Finding the share of Ti replaced by Zr at which Ti4Al3Ga (Pmmm) reaches a chosen lattice parameter a

This part asks at which share of Ti replaced by Zr the lattice parameter a of Ti4Al3Ga (Pmmm) comes to 2.94 Å, with a tolerance of 0.01 Å. To answer this, calculations were run with r2SCAN in the unnamed plane-wave code. It should be kept in mind that runs are possible only at 0, 25, 50, 75 and 100 %.

Starting at 0 %, the calculated value is 2.81 Å. Since the first result was too low and it came from the setting at the very end of the range, the search had to move in the only direction left. This led to 25 %, which gave 2.88 Å. A straight line through the last two runs reaches the target at about 46 %. The nearest setting available is 50 %, which gives 2.94 Å. This is within the tolerance of the target, so the search ends here.

To make the steps easier to follow, every run described above is listed in the table below in the order it was made.

```
share replaced (%)  a (Å)
0                    2.81
25                   2.88
50                   2.94
```